### Which of the crystals of four elements reaches a wanted refractive index

The question is which of 14 crystals of four elements reaches a refractive index of 1.4, within 0.1. I compute the candidates one by one with r2SCAN in the unnamed plane-wave code. For each candidate, the band gap is available from earlier calculations:

| candidate | structure | band gap (eV) |
|---|---|---|
| Mg2Zn2CdO5 | Imm2 | 1.328 |
| Mg2ZnHgS4 | I-42m | 2.186 |
| MgZn3Se2S2 | C2 | 2.533 |
| LaYAl2O6 | R32 | 5.067 |
| MgCdSeS | Pmm2 | 2.170 |
| ZrTiCo2P2 | P-4m2 | 1.286 |
| AlGa2Ag3O6 | C2/m | 1.393 |
| Al2Ga2As3P | P-4m2 | 1.587 |
| In2SiGeO7 | Cm | 3.195 |
| Cs2LiGaF6 | P-3m1 | 7.473 |
| Th2SiGeO8 | I-4m2 | 5.122 |
| Na3SbSe2S2 | Fmm2 | 1.867 |
| SrAl2Ge2O8 | P-3 | 4.562 |
| ZrSn2Pb3O9 | Pmm2 | 2.473 |

For crystals of four elements, a larger band gap has mostly gone with a lower refractive index in earlier results, and this guided my choice.

My first calculation is for Th2SiGeO8 and gives 1.9. To bring the value down, I pick Cs2LiGaF6, with a larger band gap (7.473 eV), and get 1.5. This crystal meets the target of 1.4, which ends the search.